## Looking through crystals that contain aluminium for a set formation energy

Which of 10 crystals that contain aluminium has a formation energy of -1.65 eV/atom, within 0.09 eV/atom? The formation energy is calculated with MACE-MPA-0+D3(BJ) in MACE 0.3.16, one candidate at a time.

The volume per atom of every candidate is known from previous calculations. Here they are.

| candidate | structure | volume per atom (Å³) |
|---|---|---|
| Al2Ga2InP5 | Pm | 21.30 |
| AlIn2AsP2 | P3m1 | 24.57 |
| ZnAlInO4 | Imma | 11.30 |
| Al2GaAsP2 | P3m1 | 20.98 |
| ScAlN2 | Pna2_1 | 11.98 |
| Y7AlN8 | Cm | 16.10 |
| ZnAl2SiN4 | Pm | 10.50 |
| Al2O3 | Ia-3 | 8.84 |
| YAlGa2O6 | R3 | 10.35 |
| Al2CO | P-6m2 | 10.77 |

Past calculations on crystals that contain aluminium point to a trend. A larger volume per atom mostly comes with a higher formation energy. This guides the choice of candidates.

1. We start with Al2O3. The calculation gives -3.24 eV/atom.
2. The result falls short. We turn to a crystal with a larger volume per atom: Y7AlN8, at 16.10 Å³. Its result is -1.64 eV/atom.

This crystal matches -1.65 eV/atom closely enough. The search is over.